The question for Gd2TiN3 (Immm) is which biaxial strain in the (100) plane puts its density at 8.52 g/cm³, allowing 0.02 g/cm³ either way. We find out with SevenNet-0 calculations in SevenNet 0.13.0. The settings available for the runs were -2, -1, 0, +1 and +2 %, and no others.

At +2 %, the first calculation gives 8.20 g/cm³. The value so far is too low. Since stretching a crystal usually lowers its density, the next setting should lie on the side that corrects this, so we try +1 %, which gives 8.31 g/cm³. A linear estimate from the last two runs puts the target near −0.9 %, so we run at −1 %, the closest setting available, and get 8.51 g/cm³. With this result inside the tolerance, we can stop the search.

The table below lists all the runs described above, in the order in which they were made.

| strain (%) | density (g/cm³) |
|---|---|
| 2 | 8.20 |
| 1 | 8.31 |
| −1 | 8.51 |